Search for a prescribed formation energy among crystals that contain magnesium

This search identifies, among 13 crystals that contain magnesium, a crystal whose formation energy equals -2.7994 eV/atom within 0.1000 eV/atom, calculating one candidate at a time (r2SCAN, VASP 6.6.1).

Earlier calculations give the mean nearest-neighbour distance of each candidate:

\begin{tabular}{lrr}
\hline
candidate & structure & mean nearest-neighbour distance (Å) \\
\hline
MgPb2Te2Se & I4/mmm & 2.867 \\
MgAl3Si8 & R-3m & 2.501 \\
Mg2Cd3TeS4 & I-4m2 & 2.529 \\
MgTlBi & P4/nmm & 3.118 \\
MgZnSi2O6 & C2/c & 1.695 \\
MgAlGaO4 & Imma & 1.935 \\
RbMgF3 & cubic perovskite & 2.193 \\
MgHgTe2 & R3m & 2.812 \\
Ca2MgPN & P4/mmm & 2.407 \\
NaMgAlSe3 & C2/c & 2.463 \\
KMgNbWO6 & F-43m & 2.126 \\
CsMgCl3 & R-3m & 2.725 \\
MgPb3 & Cu3Au type & 3.437 \\
\hline
\end{tabular}

Earlier results for crystals that contain magnesium show that a larger mean nearest-neighbour distance mostly goes with a higher formation energy, which guides the choice.

We start with CsMgCl3, whose formation energy comes out as -2.2635 eV/atom.

To lower the result, the next candidate has a smaller mean nearest-neighbour distance: Mg2Cd3TeS4 at 2.529 Å, yielding -1.0628 eV/atom.

The step to Mg2Cd3TeS4 went the wrong way, showing that the mean nearest-neighbour distance is not all that counts. We continue. Since the value lies above the target, we turn to MgAlGaO4, whose mean nearest-neighbour distance is smaller at 1.935 Å. It gives -2.8572 eV/atom.

With this result, the crystal matching -2.7994 eV/atom is found.